Search over share of Br replaced by I for a target band gap in CsPbBr3 (cubic perovskite)

The aim is to find the share of Br replaced by I for which CsPbBr3 (cubic perovskite) has a band gap of 1.74 eV, with a tolerance of 0.01 eV. Each run is a calculation with r2SCAN in VASP 6.6.1. Keep in mind that runs exist for 0, 33.3, 66.7 and 100 % only.

Starting at 66.7 %, we obtain 1.76 eV. That is too high, and one run alone does not show which way to go, so a second run is made at 0 %. It gives 2.06 eV. This step took us away from the target, so we go to the other side, to 100 %. The result is 1.73 eV. Since this is within the tolerance, the search is complete.